This section describes a search among 13 crystals of space group Cmcm for a transverse speed of sound of 2.836 km/s, within a tolerance of 0.100 km/s. Each candidate was calculated in turn with PBEsol as implemented in the unnamed plane-wave code.

The following table lists the volume per atom of each candidate, taken from earlier calculations.

| candidate | volume per atom (Å³) |
|---|---|
| CaRuO3 | 10.90 |
| KAg2I3 | 36.05 |
| CaSeO4 | 13.88 |
| Cs2PbO3 | 22.07 |
| ScZnNi | 14.95 |
| ScZnAu | 17.56 |
| ThIr | 22.71 |
| Zr3AlN | 17.07 |
| CsAg2I3 | 38.52 |
| V3Mo | 13.49 |
| BaMgSO | 19.84 |
| Li2CrO4 | 10.64 |
| RbAg2I3 | 37.12 |

For crystals of space group Cmcm, earlier results indicate that the transverse speed of sound is mostly lower where the volume per atom is larger. The choice of candidates follows this trend. Starting with Cs2PbO3, we obtain a transverse speed of sound of 1.245 km/s. This is below the target, so we turned to Li2CrO4, whose volume per atom of 10.64 Å³ is smaller. Its result is 3.041 km/s. A linear estimate from the last two results places the target near a volume per atom of 11.94 Å³. The closest remaining candidate is CaRuO3, at 10.90 Å³, which gives 3.869 km/s. For CaRuO3, the value moved away from the target instead of toward it. Clearly the volume per atom is not the only factor, but the search goes on. Since the result is too high, we moved to a larger volume per atom and calculated BaMgSO (19.84 Å³), obtaining 2.832 km/s. This crystal is the one we were looking for, and the search ends here.